### Tuning the mean nearest-neighbour distance of Ga3PN2 (P6_3mc) by pressure

Using VASP 6.6.1 with PBEsol, runs at several values of the pressure are made until the mean nearest-neighbour distance of Ga3PN2 (P6_3mc) is within 0.001 Å of 2.000 Å. Runs are available only at the following settings: 0, 1.5, 3 and 6 GPa.

The first calculation is done at 0 GPa and comes out at 2.013 Å. So far the result is too high. It is known that pressure usually brings the atoms closer together, which points the search toward 3 GPa. That run gives 2.001 Å. This is close enough to 2.000 Å, so no further runs are needed.